We seek the pressure at which TiNbV2O8 (Pmmm) attains a lattice parameter b of 6.348 Å, within 0.008 Å, using PBEsol calculations in Quantum ESPRESSO. Calculations are, however, available only at 0, 5, 10 and 20 GPa, so the answer must be drawn from these settings alone.

The first run, at 0 GPa, gives 6.512 Å. It is known that pressure usually shortens the lattice parameters. As the result obtained so far is too high, the search moves accordingly to 5 GPa, where the value is 6.464 Å.

Taking the last two results to lie on a straight line gives an estimate of about 17.1 GPa, and the run is made at the nearest available setting, 20 GPa. It gives 6.344 Å. As this is within the tolerance of the target, the search is complete, having required three runs in all.